## Which of the crystals of four elements reaches the wanted band gap

This section describes a search among 10 crystals of four elements for a band gap of 1.26 eV, within a tolerance of 0.20 eV. Each candidate was calculated in turn with G0W0@PBEsol as implemented in VASP. All structures were taken from an earlier relaxation with PBEsol. For all candidates, the mean atomic mass is already known. The values are given in the following table.

| candidate | structure | mean atomic mass (u) |
|---|---|---|
| KLiSnN2 | P-4m2 | 38.55 |
| Li2TaNbO6 | R3 | 38.37 |
| AlGa2InAs4 | Pm | 72.62 |
| SrLiAlF6 | P312 | 26.17 |
| HfTiPb2O6 | P4/mmm | 73.68 |
| Al2Ga2AsP3 | Amm2 | 45.16 |
| YScGaN3 | P3m1 | 40.93 |
| Nb2Co2SnPb | P-4m2 | 104.93 |
| CaY2Te2Se2 | P2/m | 90.15 |
| KScHf2O6 | Amm2 | 53.70 |

The choice is guided by earlier results for crystals of four elements: those with a higher mean atomic mass mostly have a smaller band gap. We started with Li2TaNbO6, which gives 5.14 eV. This is too high, so the next candidate should have a higher mean atomic mass. We chose AlGa2InAs4, with a mean atomic mass of 72.62 u, which gives 1.16 eV. With this result, the crystal is identified after two runs.